Identifying, among crystals that contain iron, a crystal of given density

Which of 11 crystals that contain iron has a density of 5.7 g/cm³, within 0.2 g/cm³, is determined by calculating the density of one candidate at a time with PBEsol in SIESTA.

Known values of the mean atomic mass are available for all candidates and are given in the following table.

```
candidate    structure  mean atomic mass (u)
InFeCo2        Heusler                  72.1
FeSe2             Pnnm                  71.3
VFeO4             Cmmm                  28.5
NaFeF3            Cmcm                  27.2
TaFePb2O6         Pmm2                  74.7
Fe5Co3           Im-3m                  57.0
ZnFe2Ni         P4/mmm                  58.9
SrFeSnBi        I4/mmm                 117.8
FeNi3       Cu3Au type                  58.0
ScFe2RuO6           R3                  35.4
Li3Fe3PtO8        R-3m                  34.1
```

Earlier results show that for crystals that contain iron the density is mostly higher when the mean atomic mass is higher. The choice of candidates follows this trend.

The search begins with TaFePb2O6, which gives 9.9 g/cm³. As the result lies above the target, VFeO4 is chosen next for its lower mean atomic mass of 28.5 u. It yields 5.2 g/cm³. A linear estimate from the last two results puts the target near a mean atomic mass of 33.4 u. The nearest remaining candidate is Li3Fe3PtO8 (34.1 u), which yields 5.7 g/cm³. With this result the target of 5.7 g/cm³ is met within the tolerance, and the search among the crystals ends here.